# Finding the biaxial strain in the (001) plane that gives Ba2SnPbO6 (P4/mmm) a set strain normal to the plane

Find, with SevenNet-l3i5 in SevenNet 0.13.0, the biaxial strain in the (001) plane that gives Ba2SnPbO6 (P4/mmm) a strain normal to the plane of 0.251 % within 0.060 %. Runs are possible only at -1, -0.5, +0.5 and +1 %.

At +0.5 %: -0.283 %. The value is too low. Since a crystal that is stretched in a plane usually gets thinner across it, the next setting is -0.5 %, which gives 0.291 %.

This lies within the tolerance. Done after two runs. An interpolation between the runs gives about -0.430 % for exactly 0.251 %.